## Candidate crystals that contain lead for a prescribed Young's modulus

The search covers 10 crystals that contain lead. The target is a Young's modulus of 137.49 GPa with a tolerance of 6.00 GPa, and each candidate is calculated singly with MACE-MPA-0 in MACE.

Previous calculations have determined the formation energy of all candidates. The table gives these results.

```
candidate	structure	formation energy (eV/atom)
Pb2SO	R-3m	-0.7362
Pb5SeS4	C2/m	-0.5487
LaTiAlPbO6	P4_2/mmc	-2.9136
BaSrTiPbO6	F-43m	-2.5150
ZrTi2Pb3O9	P-3m1	-2.4756
Cu2GePbSe2S2	C2	-0.3048
Si2Ge2PbC	Imm2	0.4053
BaTa2PbO6	P4/mmm	-2.6151
Al2Ni7Pb2	P-6m2	-0.0421
Ti2SnPb3O9	P4mm	-2.1630
```

Among crystals that contain lead, a higher formation energy mostly goes with a smaller value of the Young's modulus, according to earlier results. The search uses this relation.

The first candidate is Pb5SeS4. Its Young's modulus comes out as 61.78 GPa.

Too low a value calls for a lower formation energy. The candidate ZrTi2Pb3O9, with -2.4756 eV/atom, is calculated next and gives 162.69 GPa.

A linear estimate based on the two most recent results suggests a formation energy of about -1.9944 eV/atom. The nearest remaining crystal is Ti2SnPb3O9, whose formation energy is -2.1630 eV/atom. It gives 86.84 GPa.

The search ends without a match. The results so far and the rule that guided the search put the formation energy of the wanted crystal between -2.4756 eV/atom and -2.1630 eV/atom. None of the untried candidates falls in that range. The closest result was that of ZrTi2Pb3O9, at 162.69 GPa.